We wish to know the pressure at which the volume per atom of Si2N2O (Cmc2_1) comes to 11.89 Å³, give or take 0.10 Å³. Calculations with PBE, carried out in VASP, will settle the question. The settings at which a run can be made are 0, 5, 10 and 15 GPa, and none besides.

The first run, at 0 GPa, gives 12.18 Å³. As the current value is too high and pressure lowers the volume per atom, the search moves to 5 GPa. This gives 11.68 Å³. The search therefore ends without a setting that satisfies the tolerance. Settings 0 GPa and 5 GPa are neighbours and their results bracket 11.89 Å³, yet both miss it by too much. The best we can offer is 5 GPa, with 11.68 Å³, and a linear estimate puts the target at about 2.9 GPa.